Which of 10 crystals that contain mercury has a band gap of 2.59 eV, within 0.10 eV? I calculate the band gap with HSE06@PBE in GPAW, one candidate at a time. Before these calculations, I relaxed the crystal structures with PBE. As a guide, here is the known mean atomic mass of each candidate.

```
candidate     structure  mean atomic mass (u)
Cs2CdHgCl6        Fm-3m                 79.15
MgZnCdHgTe4         I-4                114.14
MgZn2HgSe2S2         P1                 72.21
GaHgTeSe             C2                119.22
Cs2HgO2          I4/mmm                 99.68
ZnHgPb6Se8         P2/m                133.81
Mg2Hg3Te4S           Cm                119.28
Li6HgCl8          Fm-3m                 35.06
Zn7HgS8            P3m1                 57.17
Mg3Hg3Se5S           Cm                 91.80
```

Earlier results for crystals that contain mercury show that those with a higher mean atomic mass mostly have a smaller band gap. I use this to guide my choice. I begin the search with Mg3Hg3Se5S and obtain a band gap of 1.12 eV. That is too low, so I turn to a crystal with a lower mean atomic mass: Zn7HgS8, whose mean atomic mass is 57.17 u. It gives 2.63 eV. So this is the crystal the search was after, and I stop here.